Which biaxial strain in the (001) plane brings the mean nearest-neighbour distance of Mo (bcc) to 2.7588 Å, give or take 0.0020 Å? Runs with PBE in ABINIT 10.8.3 settle it. The available runs cover 0, +0.8, +1.6 and +2.4 % and nothing in between.

Starting from 0 %, the calculation gives 2.7378 Å.
So far the result is too low, and stretching a crystal usually moves its atoms apart. That points the search toward +0.8 %, where the value becomes 2.7480 Å.
A linear estimate based on the last two runs lands at about +1.65 %, so the next run uses +1.6 %, the nearest available setting. It gives 2.7582 Å.
This lies close enough to the target to end the search.

The following table collects each run described so far, from first to last.

\begin{tabular}{lr}
\hline
strain (\%) & mean nearest-neighbour distance (Å) \\
\hline
0 & 2.7378 \\
0.8 & 2.7480 \\
1.6 & 2.7582 \\
\hline
\end{tabular}